## Locating the share of Cd replaced by Mg at which ZnCdO2 (P3m1) attains a given mean nearest-neighbour distance

At which share of Cd replaced by Mg does the mean nearest-neighbour distance of ZnCdO2 (P3m1) come to 1.9729 Å, within 0.0020 Å? This was determined from r2SCAN+D3(BJ)-ATM calculations performed in the unnamed plane-wave code. Runs are available at 0, 33.3, 66.7 and 100 % and at no other settings.

The first calculation, at 33.3 %, gave 1.9873 Å.

The result lies above the target. To establish the trend, a second point was calculated at 66.7 %, giving 1.9740 Å.

With this value inside the tolerance, the search was concluded.